The minimum direct gap of Bi2SeO2 (I4/mmm) depends on the biaxial strain in the (001) plane. Using HSE06@PBE in GPAW 26.7.0, we search for the setting that brings it to 2.241 eV, within 0.009 eV. The crystal structures had been relaxed with PBEsol before these calculations. Runs are available at -1.6, -0.8, 0, +0.8 and +1.6 % and at no other settings.

At -0.8 %, the calculation yields 2.258 eV. This is too high. Since a single run does not show in which direction to proceed, a second run is made at +0.8 %. It gives 2.152 eV. The target is bracketed by the runs at -0.8 % and +0.8 %. A run at 0 %, which lies between them, gives 2.236 eV. Since this is within the tolerance, the search is complete. By interpolation, the setting giving exactly 2.241 eV is about -0.182 %.